### Tuning the minimum direct gap of Na3SbSe4 (I-43m) by biaxial strain in the (001) plane

The biaxial strain in the (001) plane is sought at which the minimum direct gap of Na3SbSe4 (I-43m) comes to 0.994 eV, to within 0.005 eV. Runs use PBE with the unnamed plane-wave code. The answer is limited to the computed settings, which are -2.4, -1.2, 0, +1.2 and +2.4 %.

First run: −1.2 %, giving 0.924 eV. Since the result falls short of the target and a single run cannot show the direction, +1.2 % is tried next. The result is 0.991 eV. The result lies within the tolerance, and the search stops here.